## Searching crystals that contain lead for a target formation energy

Which of 10 crystals that contain lead has a formation energy of -0.9820 eV/atom, within 0.1000 eV/atom? The formation energy is calculated with PBE in CP2K for one candidate at a time. The volume per atom of every candidate is known from previous calculations and is collected in the following table.

```
candidate   structure  volume per atom (Å³)
BaPbSO            R3m                 25.46
TaPbS2       P6_3/mmc                 22.24
Si2Ge3Pb         P3m1                 25.58
Au2PbSb2         Cmcm                 32.61
Si2GePb3C6       P31m                 15.00
SiPbB2O6          R-3                 10.75
CaHfSnPbO6       Pmm2                 14.19
CdAuPb8          C222                 31.38
SrPb2F6        I4/mmm                 18.76
LaNbPb2O6       Fm-3m                 16.41
```

Among crystals that contain lead, a larger volume per atom has mostly gone together with a higher formation energy in earlier results, and the choice of candidates follows this trend. For LaNbPb2O6, the first candidate, the calculated formation energy is -2.0553 eV/atom. The value falls short of the target, so the search moves to a larger volume per atom, taking TaPbS2 (22.24 Å³). Its result is -0.9304 eV/atom. This crystal meets the target, and the search ends after two runs.